# Finding the pressure that gives BaSrO2 (P4/mmm) its desired mean nearest-neighbour distance

Calculations with PET-OMAD-S, performed in UPET, are used to locate the pressure at which BaSrO2 (P4/mmm) has a mean nearest-neighbour distance of 2.612 Å, within 0.005 Å. Within this study, a crystal can be computed at 0, 3, 6 and 12 GPa only.

A first calculation at 0 GPa yields 2.667 Å.

It is well established that pressure usually brings the atoms closer together. As the current result was too high, the setting 6 GPa was the sensible next choice, and it returned 2.609 Å.

The value is acceptably close to 2.612 Å, and no further runs are required.

An interpolation between the calculated points places the exact value of 2.612 Å near 5.69 GPa.